The aim here is to find the strain along [1-100] under uniaxial stress at which AlInP2 (P3m1) attains a volume per atom of 23.611 Å³, to within 0.020 Å³. The answer comes from calculations with SevenNet-l3i5, run in SevenNet. Within this study, a crystal can be computed at 0, +1, +2 and +3 % only.

A first calculation at 0 % yields 23.496 Å³. It is well established that stretching a crystal usually gives it more volume. As the current result was too low, the setting +1 % was the sensible next choice, and it returned 23.622 Å³. The value is acceptably close to 23.611 Å³, and no further runs are required.